Target for this search: a minimum direct gap of 0.72 eV, within 0.04 eV, among 13 crystals of space group I4/mmm. Candidates are calculated in turn with PBEsol+D3 in GPAW. These results rest on structures relaxed earlier with r2SCAN. Known values of mean atomic mass for the candidates are collected below.

| candidate | mean atomic mass (u) |
|---|---|
| Sr4Bi2O | 112.06 |
| NaAgO | 48.95 |
| Na2HgSe2 | 80.90 |
| Na2HgO2 | 55.71 |
| CsAuCl3 | 87.25 |
| Sr4Sb2O | 87.14 |
| KAgO | 54.32 |
| CsAuBr3 | 113.92 |
| CaC2 | 21.37 |
| CsAgO | 85.59 |
| CsAuI3 | 142.12 |
| RbAgO | 69.78 |
| Na2HgS2 | 62.14 |

For crystals of space group I4/mmm, earlier results indicate that minimum direct gap mostly falls where mean atomic mass is higher. The search uses this to pick candidates.

1. A first calculation on NaAgO yields 1.41 eV.
2. Since the result is above the target, CsAuCl3 is chosen next for its higher mean atomic mass of 87.25 u. Its result is 0.73 eV.

This crystal is the one that was looked for, and the search ends here.